Selecting from crystals of space group P2/c by formation energy

Question: which of 10 crystals of space group P2/c has a formation energy of -2.0581 eV/atom, within 0.1000 eV/atom? The formation energy is calculated for one candidate at a time with PBEsol in GPAW.

Candidates and their volume per atom from prior calculations:

```
candidate  volume per atom (Å³)
YTaO4                      12.1
YNbO4                      11.9
TaAlO4                     10.1
ScTaO4                     11.6
BiSb                       32.2
LaTaO4                     13.6
VInO4                      11.0
SrCaSi4                    21.2
LiAuTe4                    27.4
Ti2TaGe3                   16.3
```

Among crystals of space group P2/c, those with a larger volume per atom have mostly had a higher formation energy in earlier results. The choice follows this trend.

First candidate: LiAuTe4, with a formation energy of -0.2571 eV/atom. The result is too high. The next candidate is Ti2TaGe3, with a smaller volume per atom of 16.3 Å³. It gives -0.3185 eV/atom. A smaller volume per atom should lower the result. Candidate VInO4 (11.0 Å³) gives -2.0101 eV/atom. This crystal is the one sought. Search complete.